At which pressure does the band gap of Ga4AsP3 (Amm2) come to 1.61 eV, within 0.01 eV? I tried to answer this with r2SCAN calculations in the unnamed plane-wave code. Only the following settings could be computed: 0, 1.5, 3 and 6 GPa.

At 0 GPa, the result is 1.67 eV. At the edge of the available range, the first setting gives a value above the target. The search is thus restricted to one side. Setting 3 GPa is tried next and yields 1.60 eV. This falls within the tolerance, and I stopped there. If I interpolate between my runs, the value should be exactly 1.61 eV near 2.57 GPa.